For 11 crystals that contain tantalum, the question is which one reaches a density of 14.7 g/cm³ within 0.3 g/cm³. One candidate after another is calculated with PBE, using the unnamed code.

Each candidate's mean atomic mass, known beforehand, is given in the following table.

```
candidate                  mean atomic mass (u)
Ta5Cu (P4/nmm)                           161.38
ZrTaS3 (cubic perovskite)                 73.67
TaAs (P1)                                127.94
TaSi (rock salt)                         104.52
TaSi (P-3m1)                             104.52
NaTaO (P-3m1)                             73.31
NaTaO (P-6m2)                             73.31
TaMo2C3 (P4mm)                            68.15
Sc2Ta (P-3m1)                             90.29
TiTa2 (P6/mmm)                           136.59
TaTlO2 (P6/mmm)                          104.33
```

Earlier results for crystals that contain tantalum show that those with a higher mean atomic mass mostly have a higher density, and this guides the choice.

The first candidate is TaTlO2, with a calculated density of 9.6 g/cm³. Since the result falls short of the target, the next candidate is Ta5Cu, with a higher mean atomic mass of 161.38 u. Its result is 15.5 g/cm³. Since the result exceeds the target, the next candidate is TiTa2, with a lower mean atomic mass of 136.59 u. Its result is 11.9 g/cm³. The search ended without a match. Based on the results gathered and the rule that guided the search, the wanted crystal was expected to have a mean atomic mass between 136.59 u and 161.38 u, yet none of the untried candidates fell within that range. The closest result was that of Ta5Cu, at 15.5 g/cm³.